We sought the biaxial strain in the (001) plane at which the mean nearest-neighbour distance of TaAgO3 (cubic perovskite) reaches 2.1820 Å, within 0.0010 Å. The mean nearest-neighbour distance was calculated with PET-OMat-S in UPET 0.3.1. Only 0, +1.5, +3 and +4.5 % are available as settings for the runs.

Starting at 0 %, we obtain 2.1642 Å. The current result is too low. Because stretching a crystal usually moves its atoms apart, the search moved to +1.5 %, which gave 2.1725 Å. A straight line through the last two runs reaches the target at about +3.2 %. The nearest available setting is +3 %, which gives 2.1819 Å. The target was 2.1820 Å, and this result is within the tolerance. The search ended after three runs.